**Target mean nearest-neighbour distance for Al4GaSbP4 (Cm): search over the biaxial strain in the (001) plane**

For Al4GaSbP4 (Cm), the biaxial strain in the (001) plane is to be found at which the mean nearest-neighbour distance comes to 2.385 Å, with a tolerance of 0.002 Å. The runs are done with PBE in VASP 6.6.1. Runs may be carried out at -4.5, -3, -1.5 and 0 %, and at no other settings.

A starting run at 0 % yields 2.411 Å. Because stretching a crystal usually moves its atoms apart, a value that is too high indicates on which side the next setting should lie. The setting -1.5 % was taken and yielded 2.398 Å. The last two runs are joined by a straight line, which meets the target at about -3.0 %. The nearest setting, -3 %, gives 2.384 Å. Since the tolerance is satisfied, the search stops at this point, after three runs.